The question here is which of 11 crystals of space group P-62m that contain phosphorus reaches a density of 7.168 g/cm³, give or take 0.200 g/cm³. We calculated the density one candidate at a time, using PBE in VASP.

We already have the mean atomic mass for all candidates. It is given in the following table.

```
candidate,mean atomic mass (u)
FeCuP,50.1
SrBPF10,24.6
CrFeNi2P2,47.9
Ti3P2S3,37.7
FeAgP,64.9
Ba2NaLiP2,61.1
Mo4P2C,65.4
Ni6Sn2P,69.0
ZrCuP,61.9
Co2P,49.6
Ga2Ni6P,58.1
```

Earlier results for crystals of space group P-62m that contain phosphorus show that those with a higher mean atomic mass mostly have a higher density. We used this to guide which candidate to try.

For Ba2NaLiP2, our first candidate, we get a density of 3.672 g/cm³. This is lower than we want, so we went to Ni6Sn2P, whose mean atomic mass of 69.0 u is higher. We get 8.480 g/cm³. A straight line through the last two results puts the target at a mean atomic mass of about 66.8 u. Of the candidates left, Mo4P2C comes nearest (65.4 u), and it gives 8.120 g/cm³. The result is too high. ZrCuP, with a mean atomic mass of 61.9 u, is a candidate with a lower mean atomic mass, and it gives 6.771 g/cm³. From a straight line through the last two results, the target lies at a mean atomic mass of about 62.9 u. The nearest candidate left is FeAgP, with 64.9 u, giving 7.191 g/cm³. This crystal fits the target of 7.168 g/cm³, and the search ends after five runs.